Our question concerns ScAlGa2N4 (Pm): which pressure yields a volume per atom of 11.568 Å³ within 0.020 Å³? We proceed by running PBEsol calculations in VASP. Calculations are available only at 0, 2, 4 and 6 GPa, so the answer has to be one of these settings.

The first run, at 0 GPa, gives 11.823 Å³. 2 GPa is the next choice: the value is too high, and pressure lowers the volume per atom. It yields 11.693 Å³. Drawing a straight line through the last two results, we expect the target near 3.9 GPa. We therefore run at 4 GPa, the closest available setting, and obtain 11.569 Å³. That is close enough to 11.568 Å³, and the search stops after three runs.